The search runs over 10 crystals of space group Imm2 that contain phosphorus. The target shear modulus is 41.9 GPa, within 1.0 GPa. One candidate at a time gets a PBE calculation in VASP 6.6.1. The table below lists the volume per atom for each candidate. These values come from earlier calculations.

<table>
<tr><th>candidate</th><th>volume per atom (Å³)</th></tr>
<tr><td>In3AsP2</td><td>27.45</td></tr>
<tr><td>GaIn4As3P2</td><td>27.14</td></tr>
<tr><td>Al3AsP2</td><td>21.70</td></tr>
<tr><td>Al2B3PN4</td><td>8.90</td></tr>
<tr><td>Al5P4N</td><td>18.35</td></tr>
<tr><td>Al3SbP2</td><td>23.58</td></tr>
<tr><td>Al3As2P</td><td>22.60</td></tr>
<tr><td>TiSnP2N6</td><td>13.62</td></tr>
<tr><td>Ga3AsP2</td><td>21.75</td></tr>
<tr><td>In3SbAsP</td><td>30.69</td></tr>
</table>

We can lean on earlier results for crystals of space group Imm2 that contain phosphorus. In those, the shear modulus is mostly lower where the volume per atom is larger. So we pick candidates with that in mind.

1. First up is In3SbAsP, which gives 24.0 GPa.
2. Below target. We go to In3AsP2, with its smaller volume per atom of 27.45 Å³, and get 29.0 GPa.
3. Use the last two results for a linear estimate. It gives a volume per atom near 19.09 Å³. The best match left is Al5P4N, at 18.35 Å³, which gives 52.6 GPa.
4. Draw a straight line through the last two results. It puts the target at a volume per atom of about 22.48 Å³. Of the crystals left, Al3As2P comes nearest, at 22.60 Å³. It gives 42.2 GPa.

That is close enough to the target. This crystal is the one, and it took four runs to find.